How a crystal with a target minimum direct gap is picked out from crystals of space group Pmm2

Among 12 crystals of space group Pmm2, the one with a minimum direct gap of 2.34 eV is to be found, to within 0.06 eV. The candidates are calculated one at a time in VASP with PBEsol.

The table below gives the volume per atom for each candidate, as obtained in earlier calculations.

```
candidate   volume per atom (Å³)
Zn4Te3S                    25.55
AlGaTeS2                   24.99
CsLuHf2O6                  14.73
BeCdTeSe                   24.82
BaTiSO2                    17.39
CaZr2PbS6                  24.96
AlCuSeS                    19.60
Al3InAs2P2                 22.82
Al2In2AsP3                 23.37
Al5GaP6                    20.42
Al5InAs4P2                 22.85
ScNbPb2O6                  13.65
```

For crystals of space group Pmm2, the volume per atom and the minimum direct gap have mostly moved in opposite directions in earlier results: a larger volume per atom went with a smaller minimum direct gap. The next candidate is chosen on this basis.

1. To begin with, the minimum direct gap of Al2In2AsP3 is calculated. It is 1.28 eV.
2. The result lies below the target. For this reason AlCuSeS is taken next, as its volume per atom is smaller (19.60 Å³). A value of 1.03 eV is obtained.
3. The result for AlCuSeS has moved away from the target, against the rule of thumb. So volume per atom is not all that counts, and the search is continued. A smaller volume per atom should bring the value up, so ScNbPb2O6 is chosen, with 13.65 Å³. Its result is 2.32 eV.

This crystal is therefore the one that was looked for, and the search is complete.